On the strain along [0001] under uniaxial stress at which AlNiCu2 (R-3m) attains a prescribed volume per atom

The question is at which strain along [0001] under uniaxial stress the volume per atom of AlNiCu2 (R-3m) reaches 11.954 Å³, to within 0.007 Å³. Calculations with VASP 6.6.1 at the PBEsol level are used to answer it. Calculations are, however, available only at 0, +0.75, +1.5 and +2.25 %, so the answer must be drawn from these settings alone.

At +0.75 %, the calculation yields 11.992 Å³.
0 % is the setting taken next. The reasoning is straightforward: the value is at present too high, and stretching a crystal usually gives it more volume. At 0 % the calculation gives 11.950 Å³.
The target of 11.954 Å³ is thereby met to within the tolerance, and the search stops here.
By interpolation, the setting that gives precisely 11.954 Å³ is about +0.071 %.